**Search of crystals that contain phosphorus for a target volume per atom**

The search covers 14 crystals that contain phosphorus. Target: a volume per atom of 28.203 Å³, tolerance 0.500 Å³. Each candidate is calculated separately with BEEF-vdW in VASP. Each candidate's mean atomic mass is available in advance, as listed:

```
candidate,structure,mean atomic mass (u)
Hg2GeSnAsP3,P1,95
GaInP2,P4/mmm,62
MgCdPb2P4,I-4,84
AlIn4P5,R3m,64
GaP,zinc blende,50
CdPbP2,I-42d,95
MgCdSi2P4,I-4,40
FeNiP,P-62m,49
MoP,NiAs type,63
Ga2SbP,Pmc2_1,73
Si3P4,P6_3/m,30
Hg2GeSnAs2P2,C2,101
InP,zinc blende,73
Al3InP4,Amm2,40
```

Within crystals that contain phosphorus, earlier results link a higher mean atomic mass to a larger volume per atom in most cases. The selection relies on this. Candidate 1: InP. Result: 26.744 Å³. The result is below the target, so the next candidate has a higher mean atomic mass: MgCdPb2P4, at 84 u. It gives 27.869 Å³. This is the crystal sought, and the search ends.